For SiO2 (rutile), runs with TPSS in VASP 6.6.1 search for the biaxial strain in the (001) plane that brings the minimum direct gap to 5.28 eV, within 0.02 eV. All crystal structures had been relaxed with PBEsol before these calculations. Runs are possible only at 0, +0.75, +1.5 and +2.25 %.

First run: 0 %, giving 5.63 eV. Starting from an extreme setting gave a value that was too high. That leaves settings on one side only, and +0.75 % comes next, with a result of 5.51 eV. By a linear estimate, the target lies at about +2.19 %. Running at the nearest setting, +2.25 %, yields 5.28 eV. The target of 5.28 eV is met within the tolerance, and the search is complete after three runs.